Which of 10 films with (110) faces that contain sulfur has an ionisation energy of 6.02 eV, within 0.07 eV? The ionisation energy is calculated for one candidate at a time with PBEsol in VASP.

The candidates and their mean nearest-neighbour distances, as found in earlier calculations, are these:

```
candidate       crystal structure                    film  mean nearest-neighbour distance (Å)
Hg5Te3S2(110)                   –  12 Å, S at the surface                                2.660
Ba2S3(110)                 I4_1md                   4.2 Å                                2.591
WSnTe2S2(110)                Imm2                   5.4 Å                                2.491
NaLaS2(110)              I4_1/amd                   4.1 Å                                2.659
ZnS(110)              zinc blende                   5.7 Å                                2.268
CsRbPt3S4(110)               Fmm2                   5.5 Å                                2.495
Cd5S3O2(110)                    –  10 Å, O at the surface                                2.318
AlAgS2(110)                 I-42d                   8.0 Å                                2.278
PbS(110)                rock salt                  18.8 Å                                2.842
ZrSnS4(110)                     –   8 Å, S at the surface                                2.442
```

Among films with (110) faces that contain sulfur, a larger mean nearest-neighbour distance has mostly gone with a lower ionisation energy in earlier results, and the search uses this.

1. First comes WSnTe2S2(110), whose ionisation energy is 5.25 eV.
2. This is too low, so a crystal with a smaller mean nearest-neighbour distance is next: Cd5S3O2(110), with 2.318 Å. It gives 5.44 eV.
3. The last value is too low. A smaller mean nearest-neighbour distance points to ZnS(110), at 2.268 Å, which gives 5.98 eV.

This crystal is therefore the one sought, and the search ends after three runs.